We looked among 13 crystals of three elements for one whose volume per atom came to 24.416 Å³, within 0.800 Å³, calculating one candidate after another with PET-MAD-S 1.6 in UPET. The known mean atomic mass of the candidates is shown in the following table.

| candidate | mean atomic mass (u) |
|---|---|
| Li3AuCl4 (I4/mmm) | 44.9 |
| Cs2GeCl6 (Fm-3m) | 61.2 |
| Al7GaN8 (Pmm2) | 23.2 |
| HfNb5N6 (R32) | 60.6 |
| Nb2GaC (R-3m) | 66.9 |
| Al6SbP5 (Pmm2) | 36.5 |
| BaAsF (Cmcm) | 77.1 |
| Hf5GeN8 (R-3m) | 76.9 |
| Li2ZrO3 (C2/c) | 25.5 |
| Cs2NaBr3 (P-3m1) | 88.1 |
| HfIrSi2 (Pmn2_1) | 106.7 |
| SrCuO2 (Cmcm) | 45.8 |
| Si4SnC5 (I-4) | 29.1 |

This rule held for crystals of three elements in earlier results: those with a higher mean atomic mass mostly had a larger volume per atom. It shaped the order of the search.

1. The calculation for Nb2GaC, the first candidate, gave 14.536 Å³.
2. That was too low, so the next candidate had a higher mean atomic mass: Cs2NaBr3, with 88.1 u. It gave 39.689 Å³.
3. A straight line through the last two results put the target at a mean atomic mass of about 75.2 u. Of the remaining candidates, Hf5GeN8 came nearest, with 76.9 u, and it gave 12.617 Å³.
4. Joining the last two results with a straight line suggested a mean atomic mass near 81.8 u. BaAsF, at 77.1 u, was the nearest remaining choice and gave 23.908 Å³.

This was the crystal in question, since its value lay within the tolerance of the target.